For W2Si3Ge (Cm), the biaxial strain in the (001) plane giving a volume per atom of 13.72 Å³, within 0.03 Å³, is located through MACE-MPA-0 calculations in MACE 0.3.16. The available settings are limited to -3.6, -2.4, -1.2 and 0 %. No other values can be run.

Starting at 0 % gives 13.92 Å³. The value is too high. Since stretching a crystal usually gives it more volume, the next run uses -1.2 %, which gives 13.71 Å³. The result lies within the tolerance, and no further runs are needed.